For LiTi2BiO6 (R3), which biaxial strain in the (0001) plane brings the minimum direct gap to 2.873 eV? We accept a result within 0.005 eV. Calculations are done with PBEsol, using the unnamed code. The setting is limited to a fixed set. It can take -2, -1, 0, +1 and +2 %, and nothing in between.

The first run is at 0 %. It gives 2.843 eV. Too low. With one point the direction is unclear. A second run at -2 % gives 2.902 eV.

The linear estimate from the last two runs is about -1.0 %. We take -1 %, the closest available setting. The result is 2.870 eV. The result lies within the tolerance, so the search is over.